Finding the share of Cl replaced by Br that gives YTaCl8 (P2) a chosen volume per atom

The question here is which share of Cl replaced by Br brings the volume per atom of YTaCl8 (P2) to 30.5 Å³, with a tolerance of 0.2 Å³. The runs were done with SevenNet-l3i5+D3(BJ) in SevenNet. Only the settings 0, 37.5, 50, 87.5 and 100 % are available for runs.

We start at 0 % and obtain 28.2 Å³. An extreme setting was used first, and the result was too low. The remaining candidates all lie on one side of it. Next is 37.5 %, with a result of 30.4 Å³. That is within the tolerance, which ends the search after two runs.